Share of N replaced by P needed for a given volume per atom in BN (zinc blende)

The question here is at which share of N replaced by P the volume per atom of BN (zinc blende) reaches 5.75 Å³, within 0.30 Å³. It is answered with PBE calculations in Quantum ESPRESSO 7.5. For this question the available runs cover 0, 25, 50, 75 and 100 % only.

The search begins at 25 %, where the result is 7.39 Å³. This is too high, and since a single run does not show which way to go, a second one is made at 50 %, giving 8.77 Å³. Moving in that direction took the value further from the target, so the next run is made at 0 %, in the opposite direction, and gives 5.95 Å³. This meets the target of 5.75 Å³ within the tolerance, and the search is complete.